Finding the share of Co replaced by Ni that gives MnFe2Co (P4mm) the wanted net spin moment per atom

This entry tracks the search for the share of Co replaced by Ni that brings the net spin moment per atom of MnFe2Co (P4mm) to 2.65 μB, within 0.01 μB, using r2SCAN calculations in VASP 6.6.1. The available runs cover 0, 25, 50, 75 and 100 %, and nothing in between or beyond.

Starting at 100 %, we get 2.47 μB. At the end of the range, the first run gave a value that is too low. That leaves settings on one side only. Next is 75 %, which gives 2.50 μB. The last step went the right way but not far enough, so the next run goes further, to 50 %. It gives 2.56 μB. The direction was right, the distance not yet. The next run, at 0 %, gives 2.65 μB. That result is within the tolerance, which ends the search.

For reference, this is the full set of runs, in the order in which we made them.

```
share replaced (%),net moment per atom (μB)
100,2.47
75,2.50
50,2.56
0,2.65
```